At which biaxial strain in the (0001) plane does the density of GaInP2 (R3m) reach 4.28 g/cm³, within 0.01 g/cm³? I answered this with PBE calculations in VASP. I have -0.75, 0, +0.75 and +1.5 % to choose from when setting up runs, and nothing in between.

I started at 0 %, which gives 4.33 g/cm³. The result so far is too high. Since stretching a crystal usually lowers its density, I moved to +0.75 %, which gives 4.28 g/cm³. That is within the tolerance, so the search ends here.